Selection of a crystal from crystals that contain arsenic for a set mean nearest-neighbour distance

The aim was to find which of 11 crystals that contain arsenic had a mean nearest-neighbour distance of 2.4061 Å, within 0.0300 Å. The mean nearest-neighbour distance was calculated with PET-OMat-S in UPET for one candidate at a time.

The candidates are listed below together with their mean atomic mass, which was known in advance.

| candidate | structure | mean atomic mass (u) |
|---|---|---|
| Al4GaAsP4 | Cm | 38 |
| Sr10As5Br4Cl | R-3m | 80 |
| Al3GaAsP3 | Pmm2 | 40 |
| Ga4InAs5 | R3m | 77 |
| Ge2SnPbAs2P2 | Cm | 85 |
| Al2GaAs2N | P3m1 | 48 |
| Cd2GeSnAs4 | Aem2 | 89 |
| La5As4P | Immm | 103 |
| AlTlAsP | R3m | 84 |
| CdSiAs2 | I-42d | 73 |
| GaIn5As6 | P3m1 | 91 |

For crystals that contain arsenic, previous results indicated that the mean atomic mass and the mean nearest-neighbour distance mostly rose together, those with a higher mean atomic mass having a larger mean nearest-neighbour distance. This informed the selection.

1. The first candidate was AlTlAsP, whose mean nearest-neighbour distance came out as 2.5160 Å.
2. To lower the result, a candidate with a lower mean atomic mass was selected, namely Ga4InAs5 (77 u). It gave 2.5051 Å.
3. Being too high, the result led to the choice of CdSiAs2, a crystal with a lower mean atomic mass of 73 u, which yielded 2.4661 Å.
4. As the value exceeded the target, the next candidate was Al3GaAsP3, whose mean atomic mass was lower at 40 u. The result was 2.3997 Å.

The crystal was therefore the one sought, and the search concluded.